**Screening films with (001) faces that contain silver for a target surface energy**

The search covers 12 films with (001) faces that contain silver, and ends when a candidate with a surface energy of 1.016 J/m², within 0.080 J/m², is found. Each PBE calculation is done in VASP.

Each candidate's mean nearest-neighbour distance is already known from earlier work and is given in the table below.

```
candidate,crystal structure,film,mean nearest-neighbour distance (Å)
Ti2Ag(001),I4/mmm,12.1 Å,2.86
Mg2Ag5(001),C2/m,19.8 Å,2.88
Ag2CO3(001),P2_1/m,5.0 Å,1.56
Ag3Sn(001),Pmmn,15.8 Å,2.95
BaAgO2(001),Cmcm,4.4 Å,2.19
Ag2SO4(001),Fddd,9.2 Å,1.73
Ag2Te(001),P2_1/c,11.6 Å,2.81
Ag2Se(001),P2_12_12_1,15.4 Å,2.65
BaAg2SnSe4(001),I222,12.9 Å,2.67
AlAg(001),I4_1/amd,6.3 Å,2.86
Zr2Ag(001),I4/mmm,12.1 Å,3.01
Al2CuAg2(001),Immm,6.8 Å,2.67
```

Among films with (001) faces that contain silver, a larger mean nearest-neighbour distance has mostly gone with a higher surface energy in earlier results. The search uses this to pick the next candidate.

First, BaAgO2(001) is calculated: 0.579 J/m².

Too low, so Ag2Se(001) is chosen next for its larger mean nearest-neighbour distance of 2.65 Å. Its result is 0.278 J/m².

The result for Ag2Se(001) moved away from the target, against the rule of thumb, so the mean nearest-neighbour distance is not all that counts. As the result is too low, the search moves to a larger mean nearest-neighbour distance, choosing Zr2Ag(001) (3.01 Å). This gives 2.304 J/m².

Drawing a straight line through the two latest results gives a mean nearest-neighbour distance of about 2.78 Å. Ag2Te(001), with 2.81 Å, is the nearest of those remaining and gives 0.313 J/m².

A straight line through the last two results puts the target at a mean nearest-neighbour distance of about 2.88 Å. Of the candidates left, Mg2Ag5(001) comes nearest (2.88 Å), and it gives 0.976 J/m².

With this result the crystal sought has been found, and the search ends.